Among 9 crystals of four elements, the aim was to find one with a density of 3.477 g/cm³, within 0.070 g/cm³. Each candidate was calculated separately with GFN1-xTB in tblite 0.8.0.

For all candidates, the mean atomic mass was already available, as shown in the table.

| candidate | mean atomic mass (u) |
|---|---|
| AlGaIn2P4 (Pc) | 56.28 |
| Al3Ga2In2P7 (I-4m2) | 47.63 |
| Si5Ge2SnC4 (P3m1) | 37.70 |
| Al2Ga2AsP3 (Pmm2) | 45.16 |
| AlGa5SbAs5 (P3m1) | 72.66 |
| Ga3InAs2P2 (Pm) | 66.97 |
| In4SbAsP2 (C2) | 89.74 |
| Si3Ge3PbC (R3m) | 65.17 |
| AlB4P4N (R3m) | 20.81 |

Among crystals of four elements, a higher mean atomic mass had mostly come with a higher density in earlier results, so this trend was followed when picking candidates.

The first calculation was for Al2Ga2AsP3, and the result was 3.404 g/cm³. Since the result was below the target, I moved to a higher mean atomic mass and took Al3Ga2In2P7 (47.63 u). This gave 3.461 g/cm³. Since this was close enough to 3.477 g/cm³, this crystal was the one looked for and the search ended after two runs.